## Determination of the thickness of a film with (110) faces that yields a target mean nearest-neighbour distance in Li2PtSb (F-43m)

At which thickness of a film with (110) faces does the mean nearest-neighbour distance of Li2PtSb (F-43m) attain 2.640 Å, within a tolerance of 0.002 Å? This question is addressed by MACE-MPA-0 calculations in MACE. Calculations could be carried out only at 4.5, 9, 13.5 and 18 Å.

A first calculation is made at 13.5 Å, giving 2.646 Å. The result exceeds the target. As the direction of the dependence is not yet known, a further run at 18 Å is performed, yielding 2.660 Å. Reversing direction after the unfavourable step, we perform a run at 9 Å, which gives 2.641 Å. This falls within the tolerance, and the search is accordingly concluded.